Goal: a volume per atom of 14.276 Å³ for Nd2Zr2O7 (Fd-3m), within 0.020 Å³, by adjusting the share of Nd replaced by La. Calculations: MACE-MPA-0, MACE 0.3.16. The only settings available for runs are 0, 25, 50, 75 and 100 %.

I began with 25 % and got 14.378 Å³. The result is too high. I made a second run at 50 % to find the direction, and it gives 14.469 Å³. That step went the wrong way, so I tried 0 %, on the other side. It gives 14.287 Å³. That is within the tolerance, so the search ends here.